# Share of K replaced by Cs needed for a target effective electron mass in KS (P-62m)

Target: an effective electron mass of 0.535 mₑ for KS (P-62m), within 0.005 mₑ. Setting varied: share of K replaced by Cs. Method: TPSS in Quantum ESPRESSO. The crystal structures were relaxed with r2SCAN before these calculations. The data set covers 0, 16.7, 50, 83.3 and 100 % and no other settings.

Run 1 is at 83.3 %. The result is 0.604 mₑ. Too high. A single run gives no direction, so we try 16.7 %. The result is 0.534 mₑ. This matches the target of 0.535 mₑ within the tolerance. The search stops after two runs.